Biaxial strain in the (0001) plane and the electronic permittivity of Al2AsP (R3m)

This search looked for the biaxial strain in the (0001) plane that brought the electronic permittivity of Al2AsP (R3m) to 8.858, within 0.003, using PBEsol calculations in VASP 6.6.1. No runs were possible at settings other than -2.4, -1.2, 0 and +1.2 %.

A first run was made at 0 %, giving 8.897.

The result lay above the target, and a second point was needed to find the direction. At -1.2 % the value was 8.857. The result matched the target of 8.858 within the tolerance, and no further runs were made.